The target here is a shortest interatomic distance of 2.957 Å for SrCl2 (fluorite), accepted within 0.006 Å. Runs at different values of the isotropic strain are calculated with PBE in the unnamed code until one meets it. Only the settings -3, -2.5, -1.5, -1, -0.5, 0, +0.5, +1.5, +2 and +3 % can be computed.

The first run, at 0 %, gives 3.049 Å. The current result is too high. Since stretching the lattice lengthens the bonds, the next setting is chosen on the side that corrects this, which is -0.5 %. It gives 3.034 Å. A straight line through the last two runs reaches the target at about -3.07 %. The nearest available setting is -3 %, which gives 2.957 Å. That is close enough to the target of 2.957 Å, and the search stops after three runs.